This entry records a search for the biaxial strain in the (100) plane at which ScTaO4 (Cmmm) attains a band gap of 2.578 eV to within 0.005 eV, using PBE in ABINIT. Before these calculations, each structure was relaxed with PBEsol. For this question the available runs cover -3, -2, -1 and 0 % only.

Starting at 0 %, the calculation gives 2.671 eV.

Too high at the extreme setting, so the next run moves inward. At −1 % the result is 2.643 eV.

Taking a straight line through the previous two runs, the target falls at about −3.3 %, and the closest setting that can be used, −3 %, produces 2.580 eV.

The value is close enough to the target of 2.578 eV, which ends the search after three runs.